**The in-plane stress of WTeSe (P-6m2) as a function of biaxial strain in the (0001) plane**

At which biaxial strain in the (0001) plane does the in-plane stress of WTeSe (P-6m2) come to −1.433 GPa, to within 0.300 GPa? This question is addressed through MACE-MPA-0+D3(BJ) calculations carried out in MACE. Calculations can be carried out only at the following settings: -1.5, -0.75, +0.75 and +1.5 %.

The initial run was made at +0.75 % and produced 1.271 GPa. It is established that more stretching needs more tensile stress. Given that the value so far is too high, the next setting to examine is −0.75 %, and its result is −1.242 GPa. The result is within the tolerance, so no further runs are required.